Reaching a target mean nearest-neighbour distance in ZnAlPS (R3m) by adjusting the thickness of a film with (11-20) faces

We seek the thickness of a film with (11-20) faces at which ZnAlPS (R3m) has a mean nearest-neighbour distance of 2.2743 Å, to within 0.0010 Å. The answer comes from PET-MAD-S 1.6+D3(BJ) calculations run in UPET. Runs can be carried out at 5.7, 9.6, 13.4 and 17.2 Å, and at no other setting.

The first setting tried is 9.6 Å. It gives 2.2847 Å. The target lies below this value. A second run at 5.7 Å is needed to see which way the value moves. It returns 2.2739 Å. This result is within the tolerance. No further run is needed.